Search among films that contain germanium for a specified work function

We sought, among 11 films that contain germanium, a crystal with a work function of 4.07 eV, within 0.05 eV. The work function was calculated for one candidate at a time with r2SCAN in VASP. The table below gives the mean nearest-neighbour distance of each candidate, taken from earlier calculations.

\begin{tabular}{lrrr}
\hline
candidate & crystal structure & film & mean nearest-neighbour distance (Å) \\
\hline
NiRu2Si2Ge(110) & P4/mmm & 4.2 Å & 2.43 \\
PtIrSiGe(100) & Pmn2\_1 & 5.4 Å & 2.39 \\
ZrTiSi3Ge(100) & C2 & 4.3 Å & 2.48 \\
BaPtGe(001) & P2\_13 & 13.5 Å & 2.65 \\
Si2GeC(110) & I-42d & 7.0 Å & 1.98 \\
NaAlGe(100) & P4/nmm & 10.4 Å & 2.74 \\
TiSiGe(100) & Fdd2 & 6.1 Å & 2.51 \\
NiPtGe2(100) & Pmn2\_1 & 5.4 Å & 2.37 \\
TiTaSi2Ge2(110) & F222 & 4.2 Å & 2.56 \\
MoSiGe(010) & Fdd2 & 8.8 Å & 2.49 \\
Ti2Ag2SiGe(100) & Pmn2\_1 & 3.8 Å & 2.59 \\
\hline
\end{tabular}

Among films that contain germanium, a larger mean nearest-neighbour distance has in earlier results mostly gone with a smaller work function. The selection of candidates was guided accordingly. The first candidate is NaAlGe(100), for which the work function comes out at 3.61 eV. The value lies below the target. The next candidate, TiTaSi2Ge2(110), has a smaller mean nearest-neighbour distance of 2.56 Å and yields 4.48 eV. From the last two results, a linear estimate gives a mean nearest-neighbour distance of approximately 2.64 Å. Among the candidates not yet calculated, BaPtGe(001) (2.65 Å) is nearest, and its value is 2.90 eV. A straight line through the last two results puts the target at a mean nearest-neighbour distance of about 2.58 Å. Of the remaining candidates, Ti2Ag2SiGe(100) comes closest (2.59 Å), and it gives 4.04 eV. This crystal is therefore the one sought, and the search ends here.